Which of the crystals of space group R-3m meets the minimum optical phonon frequency target

Among 8 crystals of space group R-3m, one with a minimum optical phonon frequency of 107.2 cm⁻¹, within 3.0 cm⁻¹, is sought. Each candidate gets its own r2SCAN calculation in the unnamed plane-wave code.

Volume per atom of each candidate, from earlier calculations:

| candidate | volume per atom (Å³) |
|---|---|
| K4PI | 44.32 |
| Cs2Pb2O3 | 27.38 |
| K4PCl | 37.99 |
| K4PBr | 40.45 |
| Al2AsP | 17.11 |
| Si5PbN8 | 9.38 |
| MgS2 | 20.52 |
| ZrSi5N8 | 9.23 |

The choice follows earlier results for crystals of space group R-3m: those with a larger volume per atom mostly have a lower minimum optical phonon frequency.

First candidate: Cs2Pb2O3, with a minimum optical phonon frequency of 17.2 cm⁻¹. Since the value is too low, ZrSi5N8 is tried next for its smaller volume per atom of 9.23 Å³. It gives 107.7 cm⁻¹. The search ends here, with this crystal as the answer.